# Which of the crystals of space group R3m has the wanted estimated Vickers hardness

Which of these 9 crystals of space group R3m has an estimated Vickers hardness of 2.4 GPa, within 0.2 GPa? To find out, we calculate the estimated Vickers hardness candidate by candidate, with SevenNet-l3i5 in SevenNet.

For reference, we list the volume per atom of each candidate. These values come from earlier calculations.

```
candidate   volume per atom (Å³)
Ga7Sb2As5                 25.340
Si3Sn7                    31.194
B5SbAs4                   14.706
In4AsP2N                  24.237
In5SbAs3P                 30.386
Ga6InSb5P2                27.511
Si7GeC8                   10.721
Si3Ge7                    22.619
Al3BSb3As                 25.666
```

To choose among the candidates, we use a trend seen in earlier results for crystals of space group R3m: those with a larger volume per atom mostly show a lower estimated Vickers hardness.

We start the search with Al3BSb3As and obtain 3.8 GPa. This is too high, so we turn to a crystal with a larger volume per atom: Ga6InSb5P2, whose volume per atom is 27.511 Å³. It gives 3.0 GPa. From a linear estimate based on the last two runs, the target should lie at a volume per atom near 28.895 Å³. The closest candidate left is In5SbAs3P, with 30.386 Å³. Its result is 3.1 GPa. With In5SbAs3P, the value moved away from the target rather than towards it. The volume per atom alone does not settle the question, so the search continues. We are above the target, and a crystal with a larger volume per atom comes next: Si3Sn7, at 31.194 Å³. Its result is 2.5 GPa. Since this falls within the tolerance, this crystal is the answer, found after four runs.